## A search through crystals of four elements for a given Young's modulus

The task is to pick out, among 10 crystals of four elements, one with a Young's modulus of 32.7 GPa, within 7.0 GPa. Each candidate is calculated in turn with PET-OMAD-S in UPET. Previous calculations supply the starting point here, namely the formation energy of each candidate:

```
candidate            formation energy (eV/atom)
Cd4TeSe2S (C2/m)                         -0.418
Si3Ge4Sn2C (Imm2)                         0.256
Ta3NbRu4Sb4 (P-43m)                      -0.368
Hf2Ti2CN (P2)                            -1.023
LiBe2GeSn (P4/nmm)                        0.056
Cu3Au3Sn5Bi (P3m1)                       -0.112
TaNbRe2Si8 (P-1)                         -0.487
TiAlAgRu (F-43m)                         -0.345
Nb3V3GaGe (R3)                           -0.243
Zn2P3C2N (Cc)                             0.428
```

Past results for crystals of four elements suggest that a higher formation energy mostly comes with a lower Young's modulus. The search leans on that tendency when picking candidates.

1. First in line is Ta3NbRu4Sb4, with a calculated Young's modulus of 160.3 GPa.
2. The value lies above the target. A higher formation energy is needed, and LiBe2GeSn, with 0.056 eV/atom, gives 58.9 GPa.
3. A straight line through the last two results puts the target at a formation energy of about 0.166 eV/atom. Of the crystals left, Si3Ge4Sn2C comes closest with 0.256 eV/atom, and it gives 71.7 GPa.
4. The result for Si3Ge4Sn2C does not follow the rule of thumb and ends up further from the target. Clearly the formation energy is not everything, and the search proceeds. Since the value is above the target, the search moves to a crystal with a higher formation energy, namely Zn2P3C2N (0.428 eV/atom), which gives 35.0 GPa.

This result is close enough to the target of 32.7 GPa, which makes this crystal the one sought.